The task is to find which of 10 films that contain calcium has a band gap of 1.2 eV, within 0.2 eV. The band gap is calculated one candidate at a time with PBEsol in Quantum ESPRESSO 7.5.

Here is the mean nearest-neighbour distance of each candidate, taken from earlier calculations:

<table>
<tr><th>candidate</th><th>crystal structure</th><th>film</th><th>mean nearest-neighbour distance (Å)</th></tr>
<tr><td>Ba2Ca3(110)</td><td>–</td><td>10 Å, Ba at the surface</td><td>3.798</td></tr>
<tr><td>CaWO4(101)</td><td>I4_1/a</td><td>9.5 Å</td><td>1.882</td></tr>
<tr><td>CaCdF4(100)</td><td>C2/m</td><td>6.2 Å</td><td>2.316</td></tr>
<tr><td>CaMnSn(100)</td><td>P4/nmm</td><td>8.9 Å</td><td>2.766</td></tr>
<tr><td>Ca3Au(100)</td><td>Pnma</td><td>3.9 Å</td><td>3.043</td></tr>
<tr><td>CaTe(110)</td><td>rock salt</td><td>11.1 Å</td><td>3.085</td></tr>
<tr><td>Ca3Sc2Si5(001)</td><td>–</td><td>10 Å, Sc at the surface</td><td>2.677</td></tr>
<tr><td>CaCl2(111)</td><td>–</td><td>8 Å, Cl at the surface</td><td>2.854</td></tr>
<tr><td>CaSO4(100)</td><td>Cmcm</td><td>10.5 Å</td><td>1.630</td></tr>
<tr><td>CaSe(001)</td><td>rock salt</td><td>5.9 Å</td><td>2.888</td></tr>
</table>

A helpful pattern from earlier work on films that contain calcium is that those with a larger mean nearest-neighbour distance mostly have a smaller band gap. We can use that to decide which candidate to try. The search begins with CaSe(001). Its band gap is 2.3 eV. This is more than the target, which points toward a larger mean nearest-neighbour distance. CaTe(110), with 3.085 Å, gives 1.2 eV. This is close enough to the target of 1.2 eV, so the search ends here, after two runs.